The aim is a crystal with a volume per atom of 22.5 Å³, within 0.5 Å³, chosen from 12 crystals of space group Pnnm. Candidates are calculated one by one with PBE in CP2K 2026.2. What I have to start with is the mean atomic mass of each candidate, listed below.

| candidate | mean atomic mass (u) |
|---|---|
| CuS2 | 42.6 |
| RuP2 | 54.3 |
| FeS2 | 40.0 |
| MgGe2B2 | 38.2 |
| RuS2 | 55.1 |
| CuSe2 | 73.8 |
| IrTe2 | 149.1 |
| CoSb2 | 100.8 |
| PtAs2 | 115.0 |
| PtO2 | 75.7 |
| Co2C | 43.3 |
| MoSb2 | 113.2 |

For crystals of space group Pnnm, I know from earlier results that the volume per atom mostly rises with the mean atomic mass. Where I need a larger volume per atom, I pick a candidate whose mean atomic mass is higher.

For FeS2, the first candidate, I find 13.7 Å³. That is too low, so I turn to a crystal with a higher mean atomic mass: MoSb2, at 113.2 u. It gives 24.7 Å³. Drawing a straight line through the two latest points, I expect the target at a mean atomic mass of about 98.6 u. I take CoSb2, at 100.8 u, the nearest one left, and obtain 21.0 Å³. This is where the search ends without a match. The rule and the results both point to a mean atomic mass between 100.8 u and 113.2 u, and no untried candidate has one there. The nearest result belongs to CoSb2, at 21.0 Å³.